**Searching crystals of space group P-42m that contain nitrogen for a chosen lattice parameter a**

This search runs through 9 crystals of space group P-42m that contain nitrogen, one SevenNet-0 calculation in SevenNet at a time, until a lattice parameter a of 4.43 Å, within 0.01 Å, turns up. The mean atomic mass of every candidate is already known, as the table below lists.

```json
[
  {"candidate": "YGa2InN4", "mean atomic mass (u)": 49.90},
  {"candidate": "Al2InBN4", "mean atomic mass (u)": 29.45},
  {"candidate": "Al2GaInN4", "mean atomic mass (u)": 36.82},
  {"candidate": "YAl2InN4", "mean atomic mass (u)": 39.21},
  {"candidate": "ScGa2InN4", "mean atomic mass (u)": 44.41},
  {"candidate": "ScGaB2N4", "mean atomic mass (u)": 24.04},
  {"candidate": "ScAlGa2N4", "mean atomic mass (u)": 33.43},
  {"candidate": "Al2InAsN4", "mean atomic mass (u)": 37.47},
  {"candidate": "ScAl2InN4", "mean atomic mass (u)": 33.72}
]
```

The search draws on a trend in earlier results for crystals of space group P-42m that contain nitrogen. Those with a higher mean atomic mass mostly show a larger lattice parameter a.

The first candidate is ScAlGa2N4, and its lattice parameter a comes out at 4.61 Å. Since the value lies above the target, we choose Al2InBN4 for its lower mean atomic mass, 29.45 u. Its result is 4.42 Å. The result meets the target of 4.43 Å, so this crystal is the answer.